## Share of P replaced by As needed for a chosen lattice parameter a in MgGeP2 (I-42d)

Target: a lattice parameter a of 5.812 Å for MgGeP2 (I-42d), within 0.010 Å. Setting: share of P replaced by As. Method: PBEsol in the unnamed plane-wave code. For this, the options are 0, 25, 50, 75 and 100 %, with nothing outside that list.

First up is 50 %, giving 5.862 Å. This is too high, and the right direction is not yet known. At 75 %, the second run gives 5.918 Å. The last two runs, joined by a straight line, suggest about 28 %. At 25 %, the nearest setting on offer, the result is 5.818 Å. Close enough to 5.812 Å, so no further runs are needed.